### Finding the biaxial strain in the (110) plane that gives Ce2SiSnO8 (I-4m2) a chosen minimum direct gap

At what biaxial strain in the (110) plane does the minimum direct gap of Ce2SiSnO8 (I-4m2) come to 1.355 eV, within 0.006 eV? To answer this, we carried out PBE calculations with the unnamed code. The setting can take only the values -2, -1, 0, +1 and +2 %, and no other values were available for the calculations.

A first run at -1 % gives 1.419 eV.

The result is too high, but with only one point the direction of change is unknown. A second run at +1 % gives 1.373 eV.

A straight line through the last two runs reaches the target at about +1.8 %. The nearest available setting is +2 %, which gives 1.342 eV.

No available setting meets the tolerance. The results for +1 % and +2 %, which are neighbours, bracket the target of 1.355 eV, and of the two, +2 % comes closest with 1.342 eV. Linear interpolation puts the target at about +1.6 %.